### A search over biaxial strain in the (100) plane for a chosen density of Sc2AlGaO6 (Cm)

This search concerned the biaxial strain in the (100) plane needed for Sc2AlGaO6 (Cm) to reach a density of 4.016 g/cm³, within 0.008 g/cm³. The density was calculated with PET-OMat-S, using UPET 0.3.1. Runs could be performed only at 0, +1.2, +2.4 and +3.6 %.

The search began at 0 %, which gave 4.119 g/cm³. The result up to this point had been too high. As stretching a crystal usually lowers its density, +2.4 % lay on the side that should correct this, and it gave 4.016 g/cm³. The search was therefore finished, having reached 4.016 g/cm³ within the tolerance.